### Search of crystals of space group P4_1 for a wanted lattice parameter a

Which of these 10 crystals of space group P4_1 has a lattice parameter a of 3.91 Å, give or take 0.01 Å? One candidate at a time, PBE calculations in VASP 6.6.1 answer that. Each candidate's mean atomic mass is already available and listed here.

```
candidate,mean atomic mass (u)
LaNiB2,54.81
PrCrC2,54.23
ErMnBC,61.25
NdFeC2,56.03
LaMnC2,54.47
SmNiB2,57.67
LaFeB2,54.09
TmFeBC,61.90
LaNiBC,55.11
LaCrBC,53.43
```

Earlier results for crystals of space group P4_1 show that those with a higher mean atomic mass mostly have a smaller lattice parameter a, which helps guide the choice. The first candidate is LaNiB2, and its lattice parameter a comes out as 4.04 Å. With the last result too high, SmNiB2 follows (mean atomic mass 57.67 u, which is higher), and it gives 3.92 Å. With that, the search is over, since this crystal meets the target within tolerance.